Goal for AlAgS2 (P3m1): find the biaxial strain in the (10-10) plane at which its minimum optical phonon frequency reaches 50.4 cm⁻¹, within 0.2 cm⁻¹. We calculate this with PBEsol in VASP 6.6.1. The available settings are limited to -1, -0.5, 0, +0.5 and +1 %, and the answer must be sought among these.

Run 1 at 0 % gives 48.1 cm⁻¹.

That falls short, but one run isn't enough to pick a direction. At +0.5 % we get 43.9 cm⁻¹.

Drawing a straight line through the last two points puts the target near -0.27 %. So next is -0.5 %: 49.8 cm⁻¹.

The last step went the right way but not far enough, so we went on to -1 %. It gives 50.8 cm⁻¹.

This search ends without a match. The target, 50.4 cm⁻¹, lies between the results of the neighbouring settings -1 % and -0.5 %, and neither is close enough. -1 % comes nearest, giving 50.8 cm⁻¹. A linear estimate puts 50.4 cm⁻¹ at roughly -0.80 %.